For Si3Ge7 (R3m), the strain along [0001] under uniaxial stress is varied until the volume per atom comes within 0.030 Å³ of 22.260 Å³, with each setting calculated in LAMMPS at the Tersoff level. Runs are possible at the following settings only: 0, +1.5, +3 and +4.5 %.

The search is started at 0 %, where 21.805 Å³ is found. Because stretching a crystal usually gives it more volume and the current value is too low, +3 % is chosen for the next run. It yields 22.242 Å³. With this result inside the tolerance, the search is complete after two runs.